### Search over biaxial strain in the (001) plane for a chosen mean nearest-neighbour distance of Ba2Mn2BiSb3 (I4mm)

This search determined the biaxial strain in the (001) plane at which the mean nearest-neighbour distance of Ba2Mn2BiSb3 (I4mm) equalled 3.0607 Å within 0.0040 Å, using PET-OMat-S in UPET 0.3.1. The available settings were limited to -3, -1.5, 0, +1.5 and +3 %, and no runs were made at other values.

Starting at +3 %, the calculation returned 3.1072 Å. It was known that stretching a crystal usually moves its atoms apart. As the value was too high, 0 % was chosen next, and it gave 3.0749 Å. A straight line through the last two runs reached the target at about −1.3 %. The nearest available setting, −1.5 %, gave 3.0589 Å. This lay within the tolerance, and no further settings were tried.